# Adjusting the biaxial strain in the (001) plane to set the volume per atom of ScAlIn2N4 (P2/m)

Calculations at the PBEsol level in VASP were used to locate the biaxial strain in the (001) plane at which ScAlIn2N4 (P2/m) attains a volume per atom of 10.873 Å³, to within 0.030 Å³. Runs can be carried out only at -2, -1, 0, +1 and +2 %, with no intermediate settings.

Starting at +2 %, we obtain 11.537 Å³. So far the value is too high. It is known that stretching a crystal usually gives it more volume, and the search therefore continues with 0 %, for which we obtain 11.210 Å³. According to a linear estimate from the last two runs, the target is reached at about -2.1 %. At -2 %, the closest available setting, we find 10.886 Å³. The result lies close enough to 10.873 Å³ to fall within the tolerance, and no further runs are needed.